Mean nearest-neighbour distance of W2Mo2SeS7 (Cm) as a function of biaxial strain in the (100) plane

We search for the biaxial strain in the (100) plane that brings the mean nearest-neighbour distance of W2Mo2SeS7 (Cm) to 2.4044 Å within 0.0020 Å, using PET-OMat-S+D3(BJ) in UPET. The available runs cover -2.4, -1.2, 0, +1.2 and +2.4 % and no settings in between.

At 0 %, the first run yields 2.4119 Å. The current result is too high, and stretching a crystal usually moves its atoms apart. The search therefore tries -2.4 % next and obtains 2.3977 Å. A linear estimate from the last two results points to roughly -1.3 %, so the next run goes to -1.2 %, the closest available setting, and returns 2.4046 Å. This lies within the tolerance around the target of 2.4044 Å, so the search stops after three runs.